Using CP2K with LDA, we search for the thickness of a film with (001) faces at which the mean nearest-neighbour distance of Cu (fcc) comes to 2.4860 Å within 0.0020 Å. Runs can be carried out at 3.6, 7.1, 10.7 and 14.3 Å but not in between or beyond these settings.

The search begins at 3.6 Å, with a result of 2.4420 Å. Next came 10.7 Å, which gave 2.4823 Å. It was chosen because the first run, made at the outermost setting, had produced a value that was too low, leaving only the settings on one side.

Going the right way, but not yet far enough, we take the next run at 14.3 Å and obtain 2.4866 Å. This meets the tolerance, and the search ends here, having taken three runs in total.